**Density of GaInO3 (C2/m) as a function of biaxial strain in the (001) plane**

Question: at which biaxial strain in the (001) plane does the density of GaInO3 (C2/m) reach 6.308 g/cm³, within 0.010 g/cm³? We answer this with PBEsol calculations in VASP. Runs are only possible at -1.6, -0.8, 0, +0.8 and +1.6 %.

The first run, at −1.6 %, gives 6.364 g/cm³. The last result is too high. The relevant physics is that stretching a crystal usually lowers its density. −0.8 % lies on the side this suggests. Its result is 6.301 g/cm³. We have our setting. −0.8 % yields 6.301 g/cm³, within range of 6.308 g/cm³, after two runs.